For Ir2P (antifluorite), find the thickness of a film with (111) faces that gives a mean nearest-neighbour distance of 2.378 Å, to within 0.001 Å. You compute each setting with PBE in GPAW 26.7.0. Only the settings 6.5, 9.7, 12.9 and 16.1 Å are available for runs.

The first run, at 16.1 Å, gives 2.402 Å. The first value is too high, and the setting behind it already lies at the edge of the range. The remaining candidates all lie on one side, and 12.9 Å comes next. It yields 2.400 Å. The last step went the right way but not far enough, so the next run goes further, to 9.7 Å. It gives 2.395 Å. Still short of the target, you push on to 6.5 Å. The result is 2.379 Å. With this result the search is complete.